We search for the strain along [100] under uniaxial stress that brings the mean nearest-neighbour distance of HfTi2CN2 (Imm2) to 2.1506 Å within 0.0005 Å, using PET-MAD-S 1.6 in UPET. Runs are available at -1, -0.5, 0, +0.5 and +1 % and at no other setting.

A first calculation at +0.5 % gives 2.1527 Å.

With the value too high, the study turns to the side that the physics favours, because stretching a crystal usually moves its atoms apart. It runs 0 % and obtains 2.1504 Å.

With this the search reaches 2.1506 Å within the tolerance and stops.

Interpolating between the runs, we expect exactly 2.1506 Å at about +0.043 %.